At which biaxial strain in the (010) plane would the mean nearest-neighbour distance of TaMnB2 (Amm2) come to 2.0314 Å, within 0.0010 Å? This was determined by PBEsol calculations in Quantum ESPRESSO. Only the settings -0.75, 0, +0.75 and +1.5 % were available for the runs.

The search began at +1.5 %, which gave 2.0465 Å. The current value was too high, and stretching a crystal usually moves its atoms apart. Accordingly, +0.75 % was chosen as the next setting. Its run gave 2.0410 Å. A straight line through the last two runs reached the target at about -0.56 %. The nearest setting available was -0.75 %, which gave 2.0284 Å. Because the target lay between the results for -0.75 % and +0.75 %, the search continued at 0 %. This gave 2.0354 Å. No setting satisfied the tolerance. The results for the neighbouring settings -0.75 % and 0 % enclosed the target of 2.0314 Å, and the closer one was for -0.75 %, at 2.0284 Å. A straight line through both results crossed the target at about -0.43 %.